The volume per atom of PbS (rock salt) depends on the pressure, and the task is to find the setting at which it equals 25.532 Å³ within 0.060 Å³. All calculations use AM05 in SIESTA. For this question, the available settings are 0, 1, 2 and 3 GPa. Runs at any setting in between cannot be made.

The initial run is made at 3 GPa and gives 25.170 Å³.
So far the value is too low. Since pressure lowers the volume per atom, the next setting should lie on the side that corrects this, and 2 GPa was chosen. It gave 25.556 Å³.
This is close enough to the target to end the search, which took two runs in total.
Between the runs, an interpolation places the exact value of 25.532 Å³ at about 2.06 GPa.